### The density of CrSi (P2_13) as a function of biaxial strain in the (001) plane, with a search for a target value

Using PBEsol in GPAW, I searched for the biaxial strain in the (001) plane that gives CrSi (P2_13) a density of 5.50 g/cm³, within 0.02 g/cm³. Runs were possible only at 0, +1, +2 and +3 %, so the answer is limited to these settings.

Starting at 0 %, I get 5.63 g/cm³. So far the result is too high, and stretching a crystal usually lowers its density. I therefore tried +1 % next and got 5.55 g/cm³. Drawing a straight line through the last two results, I expect the target at about +1.6 %. At +2 %, the nearest setting, I get 5.47 g/cm³. I could not find a setting within the tolerance. +1 % and +2 % are adjacent settings whose results bracket 5.50 g/cm³, yet both miss it. +2 % comes closest, at 5.47 g/cm³. Interpolating linearly between them puts the target at about +1.6 %.